The task: find the pressure that gives Co2PdRuGe2 (P-6m2) a mean nearest-neighbour distance of 2.48 Å, within 0.01 Å. We use PET-OMat-S in UPET 0.3.1. The available runs use 0, 5, 10 and 20 GPa, and nothing lies in between.

A first run at 5 GPa returns 2.46 Å.

The current result is too low. Since pressure usually brings the atoms closer together, the next run moves to 0 GPa, which gives 2.48 Å. That is close enough to the target of 2.48 Å, and the search ends here.